This section identifies which of 9 crystals of two elements reaches a maximum zone-centre phonon frequency without LO shift of 298.44 cm⁻¹ to within 10.00 cm⁻¹. Each candidate is calculated in turn with revPBE in Quantum ESPRESSO.

The mean nearest-neighbour distance of each candidate is known from earlier calculations and is listed below.

| candidate | mean nearest-neighbour distance (Å) |
|---|---|
| InAs (zinc blende) | 2.699 |
| YBi (rock salt) | 3.185 |
| AlN (wurtzite) | 1.909 |
| HfB (rock salt) | 2.430 |
| InP (wurtzite) | 2.592 |
| GaP (wurtzite) | 2.395 |
| ScN (rock salt) | 2.266 |
| HfC (zinc blende) | 2.201 |
| TaAl (P4/mmm) | 2.840 |

For crystals of two elements, earlier results indicate that the maximum zone-centre phonon frequency without LO shift is mostly lower where the mean nearest-neighbour distance is larger. This trend guides the search.

YBi is calculated first and gives a maximum zone-centre phonon frequency without LO shift of 132.55 cm⁻¹. Being below the target, the result calls for a smaller mean nearest-neighbour distance. The next candidate, TaAl at 2.840 Å, gives 295.42 cm⁻¹. It is the crystal that was looked for, and the search ends here.